## Search for a target volume per atom among crystals of space group R-3m

This section searches 9 crystals of space group R-3m for a volume per atom of 14.6 Å³, with a tolerance of 0.5 Å³. The volume per atom of each candidate is computed in turn with SIESTA at the PBE+U level.

The mean atomic mass of each candidate is already known and is listed below.

| candidate | mean atomic mass (u) |
|---|---|
| LaCuO2 | 58.6 |
| CuPb2BrO2 | 98.3 |
| NaCoO2 | 28.5 |
| Ba2CuBrO2 | 75.0 |
| LiCoO2 | 24.5 |
| YCuO2 | 46.1 |
| CdNiO2 | 50.8 |
| Sr2CuBrO2 | 58.4 |
| CoAgO2 | 49.7 |

For crystals of space group R-3m, earlier results indicate that the volume per atom is mostly larger when the mean atomic mass is higher. This rule guided the next choice. Starting with LiCoO2, the calculated volume per atom is 8.3 Å³. Because the result is too low, YCuO2 is calculated next, as its mean atomic mass of 46.1 u is higher. It gives 15.8 Å³. Because the result is too high, NaCoO2 is calculated next, as its mean atomic mass of 28.5 u is lower. It gives 9.7 Å³. Based on the results and the rule used to guide the search, the crystal sought should have a mean atomic mass between 28.5 u and 46.1 u. None of the remaining candidates falls within these limits, so the search was stopped. The nearest value came from YCuO2 (15.8 Å³).